**Which value of the strain along [001] under uniaxial stress gives YBi2ClO4 (P4/mmm) the wanted minimum direct gap**

At which strain along [001] under uniaxial stress does the minimum direct gap of YBi2ClO4 (P4/mmm) come to 1.45 eV, within 0.01 eV? We answered this with PBEsol calculations in SIESTA 5.4.2. Only 0, +0.75, +1.5 and +2.25 % are available as settings for the runs.

Starting at +0.75 %, we obtain 1.33 eV. Too low. The next run, at 0 %, shows which way to go: it gives 1.27 eV. A straight line through the last two runs points to about +2.25 %. The run at +2.25 %, the nearest setting, gives 1.45 eV. The target was 1.45 eV, and this result is within the tolerance. The search ended after three runs.